For MgZnO2 (Cm) I look for the biaxial strain in the (001) plane that brings the strain normal to the plane to 0.749 %, give or take 0.200 %, using PBEsol in VASP. Runs are possible at -1.5, -0.75, +0.75 and +1.5 % only, so I have to work with those points.

First run at +0.75 %: -0.829 %. The last result is too low, and a crystal that is stretched in a plane usually gets thinner across it. I therefore chose -1.5 % as the next setting. Result: 1.610 %.

A straight line through the last two runs reaches the target at about -0.71 %. The nearest available setting is -0.75 %, which gives 0.818 %. The result matches the target of 0.749 % closely enough, so I end the search.